## Finding the biaxial strain in the (001) plane that gives CoNiPdRu (Pmmm) a chosen density

The density of CoNiPdRu (Pmmm) is to be brought to 10.25 g/cm³, within 0.03 g/cm³, by a suitable choice of biaxial strain in the (001) plane. The calculations use PBE in VASP 6.6.1. Runs are possible at -3, -1.5, 0, +1.5 and +3 %, and not at any setting in between.

The first run, at -3 %, gives 10.74 g/cm³. It is known that stretching a crystal usually lowers its density. As the value obtained so far is too high, the search moves to 0 %, and the result there is 10.40 g/cm³.

The last two results, joined by a straight line, reach the target at about +1.3 %. A run at +1.5 %, the nearest setting, gives 10.24 g/cm³. Since this falls within the tolerance, the search is complete after three runs.